At which biaxial strain in the (100) plane does the mean nearest-neighbour distance of Pb2SeS (P4/mmm) come to 3.022 Å, within 0.001 Å? The question is addressed by calculations with r2SCAN+rVV10, carried out in VASP. Calculations are available only at -0.75, 0, +0.75 and +1.5 %, so the question can be answered only for these settings.

At -0.75 %, the initial calculation yields 2.994 Å. It is known that stretching a crystal usually moves its atoms apart. With the current value too low, the search therefore continues at 0 %, where the result is 3.017 Å. The direction of the last step was correct, but the target was not reached. Continuing to +0.75 % gives 3.022 Å. Since the target of 3.022 Å is met within the tolerance, the search stops here.